**Exercise: the mean nearest-neighbour distance of AlB5As6 (Amm2) as a function of the pressure**

Suppose we need AlB5As6 (Amm2) with a mean nearest-neighbour distance of 1.9806 Å, within 0.0004 Å. Which pressure achieves this? Calculations with PBE+D3(BJ) in VASP will tell. Calculations are available only at the following settings: 0, 0.5, 1 and 2 GPa.

To start, we try 0 GPa, which gives 1.9828 Å.

So far the result is too high. We know that pressure usually brings the atoms closer together. Following that, the next run uses 0.5 GPa and yields 1.9805 Å.

Since this result is within the tolerance of the target, no further run is needed.

By interpolation, the setting for exactly 1.9806 Å is about 0.478 GPa.